We want the share of In replaced by Ga at which the lattice parameter a of InSe (R3m) reaches 6.8899 Å, within 0.0200 Å. PET-OMat-S+D3(BJ) calculations in UPET answer this. The runs exist for 0, 25, 50, 75 and 100 %, and for no other settings.

Run one uses 50 % and yields 6.7671 Å. Too low. To find the direction we need a second point. At 100 % the result is 6.5430 Å. Fit a straight line to the last two points. It predicts the target at about 23 %. At 25 %, the nearest setting, we obtain 6.8963 Å. This is close enough. We end the search here.